**Matching a required shear modulus within crystals of space group R3m**

Target: shear modulus of 36.3 GPa (tolerance 5.0 GPa). Candidates: 12 crystals of space group R3m. Method: MACE-MPA-0, MACE, one candidate per run.

Table: volume per atom per candidate, from earlier calculations.

| candidate | volume per atom (Å³) |
|---|---|
| Al2Ga3Sb3As2 | 27.24 |
| AlAgSeS | 24.19 |
| Ge9Sn | 24.48 |
| NbVSiC | 13.06 |
| Y2Sc2GaN5 | 12.41 |
| NbSi6C7 | 11.14 |
| MgAlGaSe4 | 24.59 |
| ZrVSiN | 13.63 |
| Al4GaSb5 | 29.89 |
| Mg2Pb3SeS4 | 23.96 |
| HfTa2NbC4 | 11.51 |
| Si4SnC5 | 11.63 |

The choice of the next candidate follows a trend seen in earlier results for crystals of space group R3m: a larger volume per atom mostly comes with a lower shear modulus.

For NbVSiC, the first candidate, the calculation gives 65.7 GPa. Above target. A candidate with a larger volume per atom is taken: ZrVSiN, volume per atom = 13.63 Å³, giving 37.0 GPa. Search complete: this crystal meets 36.3 GPa.